Using Quantum ESPRESSO 7.5 and PBEsol, we look for the pressure at which the calculated lattice parameter a of GaBP2 (P-4m2) equals 3.38 Å, allowing a deviation of 0.01 Å. The calculations in this exercise can only be run at the following settings: 0, 5, 10, 15 and 20 GPa.

Our first run is at 0 GPa, and it comes out at 3.47 Å. Our current result is too high, and we know that pressure usually shortens the lattice parameters. This tells us which side of the range to search, and the next run, with 5 GPa, gives 3.42 Å. A straight line through the last two runs reaches the target at about 9.0 GPa. The nearest available setting is 10 GPa, and it gives 3.38 Å. This result is within the tolerance, which completes the search.